The target was a maximum zone-centre phonon frequency without LO shift of 543 cm⁻¹ for BeSe (zinc blende), within 4 cm⁻¹, reached by varying the pressure. The calculations used PBEsol in VASP. Runs were possible only at 0, 4, 8 and 12 GPa.

The first run, at 0 GPa, gave 509 cm⁻¹. Since the opening run sat at the edge of the available settings and came out too low, only one direction was left to search. 8 GPa followed and returned 571 cm⁻¹. A linear estimate from the last two runs put the target near 4.4 GPa. The run at 4 GPa, the closest setting available, gave 542 cm⁻¹. This was within the tolerance, and the search for 543 cm⁻¹ ended after three runs.

All runs described above are listed below in the order in which they were made.

```
pressure (GPa)  max. phonon at Γ, no LO shift (cm⁻¹)
0                                                509
8                                                571
4                                                542
```